We seek the share of Sn replaced by Ge at which Sn3TeSe3S2 (single layer) has a mean nearest-neighbour distance of 2.66 Å, to within 0.01 Å, and determine it with PET-OMAD-S calculations in UPET. Calculations are available only at the following settings: 0, 33.3, 66.7 and 100 %.

A first calculation at 33.3 % yields 2.58 Å. That lies below the target, but from one point we cannot yet tell the direction. A second run at 0 % gives 2.66 Å. The result meets the target of 2.66 Å within the tolerance, which ends the search after two runs.